At what biaxial strain in the (001) plane does Ba3HfTi2O9 (P4mm) reach a minimum direct gap of 2.34 eV, to within 0.02 eV? I run PBE calculations in VASP to answer that. Keep in mind that the setup allows -3.6, -2.4, -1.2 and 0 % and nothing else.

The first result, at 0 %, is 2.03 eV.

A value below the target came from the very first run, which used an extreme setting. Only the settings on the opposite side are left, and −2.4 % is tried next, giving 2.34 eV.

That is within the tolerance, and the search stops here.